### Screening crystals that contain aluminium by bulk modulus

Which of 10 crystals that contain aluminium has a bulk modulus of 157 GPa, within 6 GPa? The bulk modulus is calculated one candidate at a time with PBE in Quantum ESPRESSO 7.5.

The following table gives the mean nearest-neighbour distance of every candidate. The values come from earlier calculations.

```
candidate	structure	mean nearest-neighbour distance (Å)
AlGa2P2N	Imm2	2.1844
AlInP2	R3m	2.4261
AlGaInAs3	P3m1	2.5180
La6AlInN2	Fm-3m	2.7729
YScAlN3	P3m1	2.2286
Sc4AlInN6	Cmmm	2.1784
Al4Sb3As	P-43m	2.5924
AlN	rock salt	2.0380
Na2LiAlF6	Fm-3m	2.0188
Al2GaSb3	P3m1	2.6906
```

Earlier results for crystals that contain aluminium show that those with a larger mean nearest-neighbour distance mostly have a lower bulk modulus. This guides the choice.

The first candidate is AlInP2. Its bulk modulus comes out at 70 GPa.

Too low. Next is AlN, whose mean nearest-neighbour distance is smaller at 2.0380 Å. The result is 251 GPa.

From a straight line through the last two points, the target lies near a mean nearest-neighbour distance of 2.2396 Å. We take YScAlN3, at 2.2286 Å, and get 190 GPa.

The search stopped after three runs. According to the results and the search rule, the wanted mean nearest-neighbour distance lies between 2.2286 Å and 2.4261 Å. No untried candidate has a mean nearest-neighbour distance in this range. The closest result was 190 GPa, for YScAlN3.